Net spin moment per atom of CoNiW2 (Pmmm) as a function of share of W replaced by Fe

For CoNiW2 (Pmmm), the share of W replaced by Fe is sought that gives a net spin moment per atom of 1.0 μB, with a tolerance of 0.1 μB. All runs use PBEsol in GPAW. No setting other than 25, 50, 75 and 100 % can be used in the runs.

Run 1, at 100 %, gives 1.8 μB. The first run used an end setting of the range and its result was too high, so only settings on one side remain. The next is 50 %, which gives 0.5 μB. A straight line through the last two runs reaches the target at about 69 %. The nearest available setting is 75 %, which gives 1.0 μB. This is within the tolerance, and the search ends.

The runs described above are listed below in the order in which they were carried out.

| share replaced (%) | net moment per atom (μB) |
|---|---|
| 100 | 1.8 |
| 50 | 0.5 |
| 75 | 1.0 |